**Exercise: screening crystals of space group P6/mmm by density**

Among 15 crystals of space group P6/mmm, one with a density of 7.9 g/cm³, within 0.3 g/cm³, is to be found. Candidates are calculated one by one with PBE in the unnamed plane-wave code.

The following table gives the known mean atomic mass of each candidate.

```
candidate  mean atomic mass (u)
CdH                        56.7
Be3Bi                      59.0
SrB2                       36.4
ScAl2N3                    23.5
Nb5O                       80.1
Zn2H                       43.9
BeAl                       18.0
Sn3As                     107.8
Bi6Te                     197.4
Ta2Tl                     188.8
La3HfO                    122.2
MoGe                       84.3
Y2RhC3                     52.8
SrC8                       20.4
Rb3Zn2                     77.4
```

Among crystals of space group P6/mmm, a higher mean atomic mass mostly goes with a higher density, according to earlier results. This helps us choose the next candidate.

Starting with SrB2, we find a density of 4.3 g/cm³. This is too low, so we turn to a crystal with a higher mean atomic mass: MoGe, with 84.3 u. It gives 8.0 g/cm³. We have found the crystal we were looking for, which ends the search.